We look for the share of Be replaced by Zn that gives BeCu (CsCl type) a density of 8.00 g/cm³, to within 0.10 g/cm³, using PET-OMAD-S in UPET 0.3.1. The setup allows runs at 0, 33.3, 66.7 and 100 % and at no other settings.

We start at 100 % and get 8.70 g/cm³.

The first run sits at an end of the available settings and comes out too high. That leaves settings on one side only. Next is 66.7 %, which gives 7.96 g/cm³. This meets the target of 8.00 g/cm³, so no further runs are needed.